I ran PBEsol in VASP 6.6.1 to find the strain along [0001] under uniaxial stress at which TaNbC2 (R-3m) reaches a density of 11.214 g/cm³. The tolerance was 0.006 g/cm³. I can only run it at 0, +0.75, +1.5 and +2.25 %.

I started at 0 %. That gives 11.254 g/cm³.

The current value is too high. The relevant fact here is that stretching a crystal usually lowers its density. Following it, the next setting is +0.75 %. That run gives 11.216 g/cm³.

That is close enough to the target of 11.214 g/cm³, and I stopped there.